## Search among films with (110) faces for a wanted electron affinity

Among 14 films with (110) faces, we looked for a crystal with an electron affinity of 1.987 eV, within 0.100 eV. Each candidate was calculated separately with PBE in Quantum ESPRESSO.

For each candidate, the band gap was available from previous calculations. These values are listed here.

| candidate | crystal structure | film | band gap (eV) |
|---|---|---|---|
| InP(110) | zinc blende | 16.9 Å | 0.9 |
| SnS(110) | Pnma | 5.7 Å | 1.0 |
| CuCl(110) | zinc blende | 3.8 Å | 1.4 |
| Ba2AgSb(110) | Heusler | 8.9 Å | 0.2 |
| Sc4AlN5(110) | I4/mmm | 6.7 Å | 0.6 |
| TaAlO4(110) | I4_1md | 9.2 Å | 3.1 |
| SnC(110) | zinc blende | 3.6 Å, H-capped | 2.9 |
| LaOF(110) | half-Heusler | 8.2 Å | 3.8 |
| RbNaHI(110) | P4mm | 9.2 Å | 3.1 |
| KCl(110) | CsCl type | 8.1 Å | 4.1 |
| KI(110) | CsCl type | 15.4 Å | 3.0 |
| GaCuS2(110) | I-42d | 9.5 Å | 1.2 |
| Al2InN3(110) | Cmc2_1 | 14.7 Å | 1.6 |
| TlI(110) | rock salt | 12.6 Å | 2.1 |

Among films with (110) faces, earlier results indicated that the electron affinity was mostly smaller where the band gap was larger. The search was guided by this.

The calculation for the first candidate, LaOF(110), gave 1.105 eV. Because the last result was too low, SnC(110), with a smaller band gap of 2.9 eV, was calculated next and gave 2.106 eV. The last two results, joined by a straight line, suggested a band gap of about 3.0 eV. The next run was therefore for KI(110), at 3.0 eV, and gave 1.995 eV. This was the crystal in question, found after three runs.